## A search among crystals of space group P4/mmm for a prescribed density

The question addressed is which of 16 crystals of space group P4/mmm reaches a density of 11.07 g/cm³, within 0.40 g/cm³. The density is obtained candidate by candidate from PET-OMat-S calculations in UPET 0.3.1. The following table gives the known mean atomic mass for every candidate.

\begin{tabular}{lr}
\hline
candidate & mean atomic mass (u) \\
\hline
Au4BN2Cl & 107.77 \\
Al4PdIr & 67.76 \\
CoSi2 & 38.37 \\
Cr2FeRuN & 54.98 \\
Cu2PtW & 126.50 \\
Fe6PtGe & 75.35 \\
NbInNi2 & 81.28 \\
CdPbO2 & 87.90 \\
Ca2TiCrO6 & 27.60 \\
Pb4Te3Se & 161.32 \\
Cd2SO & 68.22 \\
YScAl2N4 & 30.48 \\
TaRu3Si2 & 90.05 \\
Ti6AlGaC2 & 40.79 \\
CoNiSi2Ge2 & 53.18 \\
Pt3Ir & 194.37 \\
\hline
\end{tabular}

Since earlier results for crystals of space group P4/mmm show a higher density mostly where the mean atomic mass is higher, the candidates are chosen with this in view. YScAl2N4 is calculated first. Its density is 4.50 g/cm³. This is too low, so a crystal with a higher mean atomic mass is taken next. The choice is Au4BN2Cl, with a mean atomic mass of 107.77 u, and it gives 10.97 g/cm³. The search among the crystals is therefore complete, with this crystal meeting the target of 11.07 g/cm³.